**Which strain along [001] under uniaxial stress gives Sc6GaBiC2 (P4/mmm) the wanted volume per atom**

Here is how I found the strain along [001] under uniaxial stress at which Sc6GaBiC2 (P4/mmm) has a volume per atom of 18.25 Å³, to within 0.02 Å³. All runs were done with PBEsol in VASP. Bear in mind that the calculations can be set up at 0, +1, +2 and +3 % and at no other settings.

The first setting was 0 %, with a result of 17.88 Å³. Since the value was too low and stretching a crystal usually gives it more volume, the sensible next step was +2 %. It gave 18.13 Å³.

The last two runs, joined by a straight line, point to about +3.0 %. I ran the nearest setting available, +3 %, which came out at 18.26 Å³. Since this lies within the tolerance, the search was complete after three runs.